# Search over share of W replaced by Mo for a wanted lattice parameter a of WO3 (ReO3 type)

The share of W replaced by Mo at which the lattice parameter a of WO3 (ReO3 type) reaches 3.836 Å, within 0.001 Å, was determined by calculations with PBE in SIESTA. Calculations are restricted to the settings 0, 33.3, 66.7 and 100 %, and no others can be run.

The first run, at 33.3 %, gave 3.833 Å. Too low a value was obtained, and one run does not show which way to go. A second run at 100 % gave 3.827 Å. The last step went the wrong way, so 0 %, on the other side, was run next. It gave 3.836 Å. With this result the target of 3.836 Å is reached within the tolerance, and the search was ended after three runs.